# Finding the biaxial strain in the (001) plane that gives HfSnPb2O6 (Pmm2) a chosen mean nearest-neighbour distance

We want to find the biaxial strain in the (001) plane at which HfSnPb2O6 (Pmm2) has a mean nearest-neighbour distance of 2.130 Å, give or take 0.001 Å. To do so, we run calculations with PBEsol in VASP. It helps to keep in mind that the calculations cover just 0, +1.2, +2.4 and +3.6 %, and nothing beyond these settings.

A first calculation at +3.6 % yields 2.155 Å. The value so far is too high. Since stretching a crystal usually moves its atoms apart, the next setting to try is +2.4 %, on the side this points to. It gives 2.148 Å.

Drawing a straight line through the two most recent results points to about -0.7 %. We take the closest setting, 0 %, and get 2.131 Å. The value now falls within the accepted range around the target, so the search is complete after three runs.